The strain along [001] under uniaxial stress is varied until the volume per atom of BaS (rock salt), calculated with PBEsol in VASP, lies within 0.1 Å³ of 32.7 Å³. Calculations are available only at -2, -1, 0, +1 and +2 %.

The first result, at 0 %, is 32.2 Å³. +1 % comes next and gives 32.4 Å³. It was chosen because the value so far is too low and stretching a crystal usually gives it more volume. A linear estimate from the last two runs puts the target near +2.5 %. The closest available setting is +2 %, which gives 32.7 Å³. That is close enough to 32.7 Å³. The search needed three runs in all.